For MoSiGe (P2_1/m), the strain along [100] under uniaxial stress is varied until the mean nearest-neighbour distance is 2.568 Å within 0.001 Å. Each run is a PET-OMat-S calculation in UPET. Runs are possible only at 0, +1, +2 and +3 %.

At 0 % the result is 2.556 Å.

Stretching a crystal usually moves its atoms apart. With the current value too low, that points to +2 %, which gives 2.564 Å.

A straight line through the last two runs reaches the target at about +3.0 %. The nearest available setting is +3 %, which gives 2.568 Å.

The run at +3 % gives 2.568 Å, which meets the target. Total: three runs.